The strain along [001] under uniaxial stress that gives GeSnO4 (I-4m2) a chosen band gap

Task: find the strain along [001] under uniaxial stress at which the band gap of GeSnO4 (I-4m2) reaches 1.075 eV, within 0.010 eV. Calculations with PBE in VASP 6.6.1 answer this. Runs are possible only at -1.2, 0, +1.2 and +2.4 %.

At 0 %, the first result is 0.997 eV. Too low so far. With a single point the direction is unknown, so −1.2 % is tried next, giving 1.070 eV. That is within the tolerance of the target, so the search ends.